The task is to find the biaxial strain in the (0001) plane giving ZnSe (R3m) a volume per atom of 22.4 Å³, to within 0.1 Å³. Runs are done with PBEsol in VASP. The available settings are limited to 0, +0.5, +1 and +1.5 %.

Run 1 at +1.5 % gives 22.9 Å³. The value so far is too high. Since stretching a crystal usually gives it more volume, the next run used +0.5 %, which gave 22.6 Å³. A linear estimate from the last two runs puts the target near -0.17 %. We run at 0 %, the closest available setting, and get 22.4 Å³. That lies within tolerance of the target of 22.4 Å³. The search ends after three runs.